The question here is at which biaxial strain in the (001) plane the volume per atom of Zr5Te4 (I4/m) reaches 22.857 Å³, within 0.060 Å³. We answer it with PBEsol calculations in GPAW. The available settings are limited to -4.5, -3, -1.5 and 0 %.

The first run, at -3 %, gives 23.290 Å³.
Our current value is too high, and stretching a crystal usually gives it more volume. The search therefore moves to -4.5 %, which gives 22.890 Å³.
That is within the tolerance, so the search ends here.